### Searching among crystals that contain niobium for a chosen density

Which of 13 crystals that contain niobium has a density of 6.54 g/cm³, within 0.20 g/cm³? The density is calculated with PET-MAD-S 1.6 in UPET, one candidate at a time.

The table below gives the known mean atomic mass of every candidate.

| candidate | mean atomic mass (u) |
|---|---|
| Li2NbSbO6 (R-3) | 32.45 |
| Nb2Si2CN (P4mm) | 44.67 |
| Nb2Mo (P-3m1) | 93.92 |
| Ti2TaNbRu4 (P4/mmm) | 96.73 |
| Nb7Mo (I4/mmm) | 93.29 |
| BaCaTiNbO6 (P4mm) | 41.42 |
| NbV3N5 (Cm) | 35.09 |
| Ti3Nb2V2N7 (R3m) | 37.81 |
| TaNb2N3 (Amm2) | 68.13 |
| TaNb2GeO8 (Pmm2) | 47.28 |
| Nb2WGe6 (C222) | 89.49 |
| NbAgRu2 (Heusler) | 100.73 |
| TaNb2Ge6 (C222) | 89.17 |

For crystals that contain niobium, earlier work suggests a general tendency: where the mean atomic mass is higher, the density is mostly higher as well. The search makes use of this.

Calculated first, BaCaTiNbO6 has a density of 5.41 g/cm³.

The last result lies below the target, which points to a crystal with a higher mean atomic mass. TaNb2N3, at 68.13 u, produces 10.40 g/cm³.

The target should lie near a mean atomic mass of 47.47 u, by a straight line through the last two results. TaNb2GeO8 has 47.28 u, the nearest value left. The calculation gives 7.29 g/cm³.

Linear estimation gives a mean atomic mass of about 42.25 u for the target. Among the candidates left, Nb2Si2CN lies nearest at 44.67 u, and its result is 6.40 g/cm³.

This crystal fulfils the requirement, and no further candidates need to be examined.